## Thickness of a film with (10-10) faces required for a given surface energy of VGaC2 (P6_3mc)

At which thickness of a film with (10-10) faces does the surface energy of VGaC2 (P6_3mc) come to 1.605 J/m², within 0.002 J/m²? Calculations with PBE, performed in Quantum ESPRESSO, are used to answer this. Calculations are available only at the following settings: 5.7, 8.6, 11.4 and 14.3 Å.

The search begins at 5.7 Å, which gives 1.171 J/m². With the first run at the limit of the range giving too low a value, the remaining settings all lie on one side of it. Of these, 8.6 Å is taken next. The result is 1.592 J/m².

The last step went in the right direction but not far enough. The next run, at 11.4 Å, gives 1.600 J/m². The previous step moved toward the target without reaching it. A run further on, at 14.3 Å, yields 1.606 J/m². This satisfies the tolerance, and the search is concluded.

A summary of the runs, arranged in the order in which they were made, is given in the following table.

```
thickness (Å)  surface energy (J/m²)
5.7                            1.171
8.6                            1.592
11.4                           1.600
14.3                           1.606
```